### Search over biaxial strain in the (0001) plane for a target elastic constant C33 of AlInAs2 (R3m)

I wanted to find the biaxial strain in the (0001) plane at which AlInAs2 (R3m) had an elastic constant C33 of 115.76 GPa, to within 0.90 GPa, and ran PBEsol calculations in Quantum ESPRESSO to find it. Only the settings -1, 0, +1 and +2 % were available for runs, so I could not check anything in between.

The starting point was 0 %, and the run there gave 120.98 GPa. Too high, and one point was not enough to know the direction. A second run at +2 % gave 109.80 GPa. Drawing a straight line through the last two results put the target at roughly +0.9 %, so I ran the closest available setting, +1 %. It gave 115.24 GPa. The result was within the tolerance, which ended the search after three runs.